**Which of the crystals of space group C2 has the wanted minimum direct gap?**

Here the question is which of 12 crystals of space group C2 reaches a minimum direct gap of 7.5 eV, within 0.2 eV. The candidates are calculated with LDA in VASP, one at a time.

The table below lists the volume per atom of each candidate, taken from earlier calculations.

```json
[
  {"candidate": "CO2", "volume per atom (Å³)": 8.99},
  {"candidate": "In2Au2Se3S", "volume per atom (Å³)": 24.22},
  {"candidate": "Si11Ge", "volume per atom (Å³)": 19.99},
  {"candidate": "Ga2Cu2Se3S", "volume per atom (Å³)": 20.08},
  {"candidate": "TiSi3O8", "volume per atom (Å³)": 16.78},
  {"candidate": "GeO2", "volume per atom (Å³)": 19.52},
  {"candidate": "SnO2", "volume per atom (Å³)": 26.49},
  {"candidate": "ZrHf2Si2SnO12", "volume per atom (Å³)": 19.90},
  {"candidate": "Al2Ag2TeSe3", "volume per atom (Å³)": 24.76},
  {"candidate": "TaGaO4", "volume per atom (Å³)": 15.35},
  {"candidate": "SiO2", "volume per atom (Å³)": 17.00},
  {"candidate": "Si2GeO6", "volume per atom (Å³)": 12.51}
]
```

The choice is guided by earlier results for crystals of space group C2. In these, a larger volume per atom mostly comes with a smaller minimum direct gap.

1. First we calculate GeO2 and obtain 3.6 eV.
2. Below the target: a smaller volume per atom is needed, and CO2, at 8.99 Å³, gives 7.6 eV.

That is close enough to 7.5 eV, and the search ends with this crystal.